Finding a crystal with a set maximum zone-centre phonon frequency without LO shift among crystals of two elements

The task is to find, among 12 crystals of two elements, a crystal whose maximum zone-centre phonon frequency without LO shift is 346.3 cm⁻¹ to within 30.0 cm⁻¹. Each candidate is calculated separately using the unnamed code with r2SCAN.

For every candidate I already have the mean atomic mass, given in this table.

\begin{tabular}{lr}
\hline
candidate & mean atomic mass (u) \\
\hline
GeSn3 (P-4m2) & 107 \\
PtMo (Pmma) & 146 \\
LaCu2 (P6/mmm) & 89 \\
HfRe2 (P6\_3/mmc) & 184 \\
Ga2Ni (P-3m1) & 66 \\
HfS2 (Pca2\_1) & 81 \\
ZrGa2 (Cmcm) & 77 \\
SiO2 (Pbca) & 20 \\
BaGe2 (CdI2 type) & 94 \\
MoSi2 (Cmcm) & 51 \\
Si3N4 (Fd-3m) & 20 \\
Y2O3 (P-3m1) & 45 \\
\hline
\end{tabular}

Earlier results for crystals of two elements show that those with a higher mean atomic mass mostly have a lower maximum zone-centre phonon frequency without LO shift, and I used this to guide my choice.

The first candidate is BaGe2, with a maximum zone-centre phonon frequency without LO shift of 212.1 cm⁻¹.

The value is below the target. I therefore chose ZrGa2, with its lower mean atomic mass of 77 u, and got 251.3 cm⁻¹.

A straight line through the last two results puts the target at a mean atomic mass of about 36 u. Of the remaining candidates, Y2O3 comes nearest (45 u), and it gives 503.0 cm⁻¹.

Drawing a straight line through the two latest results suggests a mean atomic mass of roughly 65 u. The closest remaining crystal is Ga2Ni, at 66 u, which yields 244.4 cm⁻¹.

From a linear estimate over the last two runs, the mean atomic mass should be about 58 u. The closest remaining candidate is MoSi2 at 51 u, which gives 361.0 cm⁻¹.

This crystal is the one that matches the target of 346.3 cm⁻¹, so the search is complete.